Using the biaxial strain in the (111) plane to reach a given maximum zone-centre phonon frequency without LO shift for Cu2O (Pn-3m)

The task is to find the biaxial strain in the (111) plane at which Cu2O (Pn-3m) has a maximum zone-centre phonon frequency without LO shift of 688.5 cm⁻¹, within 2.0 cm⁻¹. The calculations are carried out with rigid-ion Morse in LAMMPS 22 Jul 2025. The runs are restricted to -1.2, 0, +1.2 and +2.4 %, and no other settings can be used.

The first run, at 0 %, gives 706.0 cm⁻¹.

This is too high. With only one run it is not clear which way to go, so a second run is made at +1.2 %. It gives 689.8 cm⁻¹. This result is close enough to the target, so no further runs are needed.